This section finds the share of Ni replaced by Ru that gives Ni (fcc) a density of 11.0 g/cm³, within 0.2 g/cm³. All runs used PBEsol as implemented in VASP. Only 0, 50, 75 and 100 % are available as settings for the runs.

Starting at 75 %, we obtain 11.8 g/cm³.

The value is too high, and one run does not show which way to go. A run at 0 % gives 9.4 g/cm³.

From a straight line through the last two results, the target lies at about 50 %. At 50 %, the closest setting, the value is 11.1 g/cm³.

The search stops here, since the result matches 11.0 g/cm³ within the tolerance.